Controlling the density of AlGa2As2P (I-4m2) through the biaxial strain in the (100) plane

The question addressed here was at which biaxial strain in the (100) plane the density of AlGa2As2P (I-4m2) would equal 4.579 g/cm³ to within 0.010 g/cm³. It was answered with PBEsol+D3(BJ) calculations in SIESTA 5.4.2. The grid of settings comprised -3.6, -2.4, -1.2 and 0 % only.

At -3.6 %, the initial calculation yielded 4.651 g/cm³.

The result was too high. It is known that stretching a crystal usually lowers its density. The search therefore moved to -1.2 %, and this run gave 4.506 g/cm³.

From the last two points, a linear estimate put the target at roughly -2.4 %. The closest setting, -2.4 %, was used next and gave 4.578 g/cm³.

With this result inside the tolerance, the search ended.